A crystal with a maximum zone-centre phonon frequency without LO shift of 252 cm⁻¹ within 20 cm⁻¹ is sought among 11 crystals of space group P3m1. The calculations, performed one candidate at a time, employ PET-MAD-S 1.6 in UPET. The following table gives the known mean atomic mass for all candidates.

```
candidate    mean atomic mass (u)
Ta2GeSn                     138.3
AlIn3SbAs3                   89.7
TaWMo2N4                     76.6
CuAuPd2Sn                   118.4
Al2Ga4As3N3                  50.0
ZrNbN2                       53.0
InCuAuSn                    123.5
CuPtIrRu                    138.0
Na3Li3Bi2                    63.5
Al3As2P                      43.6
GaIn5SbAs5                   95.0
```

Among crystals of space group P3m1, previous calculations indicate that a higher mean atomic mass generally accompanies a lower maximum zone-centre phonon frequency without LO shift, and the selection is made accordingly.

1. The first candidate is TaWMo2N4, with a calculated maximum zone-centre phonon frequency without LO shift of 762 cm⁻¹.
2. This result is too high, so a crystal with a higher mean atomic mass is chosen next: Ta2GeSn, with a mean atomic mass of 138.3 u. It gives 227 cm⁻¹.
3. Drawing a straight line through the last two points, the target corresponds to a mean atomic mass near 135.4 u. Of those left, CuPtIrRu is closest at 138.0 u, and its result is 259 cm⁻¹.

With this result, the desired crystal has been found after three runs in total.